## Locating a required formation energy among crystals that contain iridium

Aim: to find which of 12 crystals that contain iridium has a formation energy of −1.71 eV/atom, within 0.09 eV/atom. The formation energy is calculated with PBE+U in VASP 6.6.1, one candidate at a time. The candidates with their known mean atomic mass are as follows.

| candidate | mean atomic mass (u) |
|---|---|
| VIrO4 (I4_1md) | 51 |
| Sr3VIr2O9 (P6_3/mmc) | 56 |
| BaEu2Ir4Si16 (I4/mmm) | 72 |
| Sr2CrIrO6 (P4/mmm) | 52 |
| LiEuIr (Pnma) | 117 |
| Eu2Y6Ir5C12 (C2/m) | 78 |
| Eu3Zn7Ir4 (Immm) | 120 |
| Eu4Rh3Ir7B4 (R-3m) | 128 |
| GdIr9Ge2 (I4_1/amd) | 169 |
| Na3Gd3IrAs4 (P6_3mc) | 94 |
| VIr2O6 (P4_2/mnm) | 59 |
| Sr4MnIrO8 (P4/mmm) | 52 |

For crystals that contain iridium, previous results show that the formation energy is mostly higher where the mean atomic mass is higher. The next candidate is chosen with this in mind.

The calculation of LiEuIr, as first candidate, yields −0.09 eV/atom. This is too high, so a crystal with a lower mean atomic mass is taken next: Sr2CrIrO6, with 52 u. It gives −2.30 eV/atom. The last two results, taken on a straight line, point to a mean atomic mass of about 69 u. The next candidate is therefore BaEu2Ir4Si16 (72 u), giving −0.42 eV/atom. A straight line through the last two results puts the target at a mean atomic mass of about 58 u. Of the remaining candidates, VIr2O6 (59 u) comes nearest, and it gives −1.67 eV/atom. This crystal is therefore the one sought, and no further candidates are examined.